### Crystals of three elements: matching a target effective hole mass

Among 11 crystals of three elements, one with an effective hole mass of 0.813 mₑ is sought. The tolerance is 0.020 mₑ. Candidates are calculated one after the other with PBEsol in the unnamed plane-wave code.

The band gap of every candidate is known from earlier calculations. It is listed below.

| candidate | band gap (eV) |
|---|---|
| Ca2In2O5 (C2/c) | 1.07 |
| CsAg2I3 (Cmcm) | 2.22 |
| PNO (I2_12_12_1) | 5.09 |
| TaSbO4 (I-4m2) | 0.60 |
| MgCd4Te5 (R3m) | 0.86 |
| LiSbSe2 (R-3m) | 0.52 |
| Mg4As2Te (P-6m2) | 0.75 |
| InAlSb2 (I-42d) | 0.55 |
| Cd3Cl4F2 (I4/mmm) | 2.40 |
| Cd4HgS5 (I-4) | 0.68 |
| Si7PbC8 (Pm) | 0.85 |

The candidates are crystals of three elements. For such crystals of three elements, earlier results link a larger band gap with a larger effective hole mass in most cases. The choice relies on this link.

1. First candidate: CsAg2I3. The calculation gives 0.781 mₑ.
2. The result is too low. Next comes Cd3Cl4F2, with a larger band gap of 2.40 eV. Its value is 0.805 mₑ.

That is the crystal looked for. No further candidates are needed.